At what biaxial strain in the (0001) plane does the minimum direct gap of Rb2PtC2 (P-3m1) come to 1.13 eV, within 0.01 eV? This is answered by calculations with revPBE, carried out in PySCF 2.15.1. The calculations use structures that had first been relaxed with PBEsol. Calculations exist at -1.5, 0, +1.5 and +3 %. Settings in between were not run.

The first run, at 0 %, gives 1.11 eV. The value is below the target, and a single run does not show the direction to take. A second run at -1.5 % gives 1.16 eV. No available setting gives a result close enough to 1.13 eV. The target lies between the results of two neighbouring settings, -1.5 % and 0 %, and neither is within the tolerance. 0 % comes closest, with 1.11 eV. On a straight line between the two results, the target falls at about -0.6 %.